### Picking a crystal with a set band gap from films that contain scandium

To find a crystal among 12 films that contain scandium with a band gap of 1.028 eV (within 0.070 eV), I calculated candidates one at a time using PBE in the unnamed code. The table below lists the mean nearest-neighbour distance of each candidate, as known from earlier calculations.

```
candidate          crystal structure                    film  mean nearest-neighbour distance (Å)
ScNbSi2(010)                  Pmc2_1                  10.4 Å                                2.533
ScAl2InO6(010)                P2_1/c                  10.3 Å                                1.853
Y2Sc2InN5(100)                  C2/m                  14.4 Å                                2.211
ScAlIn2N4(010)                    Cm                   8.6 Å                                1.982
YScInN3(010)                    Imm2                   4.7 Å                                2.256
YScAlInN4(010)                    Cm                   5.3 Å                                1.981
ScNbB2(100)                   Pmn2_1                   4.7 Å                                2.052
YScPb(100)                    I4/mmm                   6.7 Å                                3.140
Sc3InN4(110)                  P4/mmm                   9.1 Å                                2.207
Sc2In4Te3Se3(110)                  –  9 Å, Sc at the surface                                2.952
Y2ScAlO6(11-20)                P-6m2                   3.5 Å                                1.959
Y2ScInN4(100)                 I4/mmm                  11.9 Å                                2.286
```

Earlier results for films that contain scandium show that those with a larger mean nearest-neighbour distance mostly have a smaller band gap, which helps guide the choice.

The first candidate is ScNbB2(100), and its band gap comes out as 0.000 eV.

That is too low, so a crystal with a smaller mean nearest-neighbour distance comes next: ScAl2InO6(010), whose mean nearest-neighbour distance is 1.853 Å. It gives 1.732 eV.

Based on a straight line through the previous two results, a mean nearest-neighbour distance of about 1.934 Å should do it. That makes Y2ScAlO6(11-20) (1.959 Å) the best choice left, and it gives 3.544 eV.

Against expectation, Y2ScAlO6(11-20) lands further from the target, which shows that mean nearest-neighbour distance isn't the only factor. To bring the value down, ScAlIn2N4(010) is next, as its mean nearest-neighbour distance is larger (1.982 Å). The result is 1.060 eV.

Close enough: this is the crystal that was wanted.